I now ask what strain along [11-20] under uniaxial stress brings the volume per atom of AgBiSe2 (R-3m) to 23.89 Å³, allowing a tolerance of 0.01 Å³. To find out, I carried out a series of PBEsol calculations in VASP 6.6.1. Calculations are available only at the following settings: 0, +1.2, +2.4 and +3.6 %.

At 0 %, the starting point, the result is 23.76 Å³. The value so far is too low. Since stretching a crystal usually gives it more volume, I move to +1.2 %, which gives 23.83 Å³.

On a linear estimate from the last two runs, the target lies at about +2.2 %. The next run was therefore at +2.4 %, which is as close as the settings allow, and it gives 23.89 Å³. That is close enough to 23.89 Å³, and the search is complete.